We want to find the biaxial strain in the (0001) plane at which RbPb2PBr2 (P-6m2) has a minimum direct gap of 0.43 eV, within 0.01 eV. The runs are done with r2SCAN in VASP 6.6.1. Keep in mind that calculations are available only at -2, -1, 0, +1 and +2 %, so the answer has to be one of these settings.

At 0 %, the first calculation yields 0.56 eV. Since the result lies above the target and a single run shows no trend, we add a run at +1 %. It gives 0.48 eV. A straight line through the last two runs reaches the target at about +1.6 %. The nearest available setting is +2 %, which gives 0.41 eV. We have run out of settings. The results for +1 % and +2 %, two neighbours in the list, bracket the target of 0.43 eV, but each misses it by more than the tolerance allows. The nearer one is +2 % with 0.41 eV. Linear interpolation between the two suggests a value of about +1.7 % would hit the target.

The table below lists all runs described above, in the order in which they were made.

```
strain (%)  minimum direct gap (eV)
0                              0.56
1                              0.48
2                              0.41
```